For NaBF4 (Cmcm), the biaxial strain in the (001) plane giving a density of 2.383 g/cm³, with a tolerance of 0.008 g/cm³, was searched for. The calculations were carried out at the PBE level using VASP. Runs are available at -1, 0, +1 and +2 % only.

At 0 %, a value of 2.406 g/cm³ was obtained in the first run.

So far the result is too high. It is known that stretching a crystal usually lowers its density. Accordingly, +2 % is chosen as the next setting, and 2.327 g/cm³ is obtained.

According to a straight line through the last two runs, the target lies at about +0.6 %. The closest setting available, +1 %, gave 2.366 g/cm³.

No setting is found that meets the tolerance. The results for the neighbouring settings 0 % and +1 % enclose the target of 2.383 g/cm³ without reaching it closely enough. The best result, 2.366 g/cm³, is recorded for +1 %. Linear interpolation gives about +0.6 % as the point where the target would be met.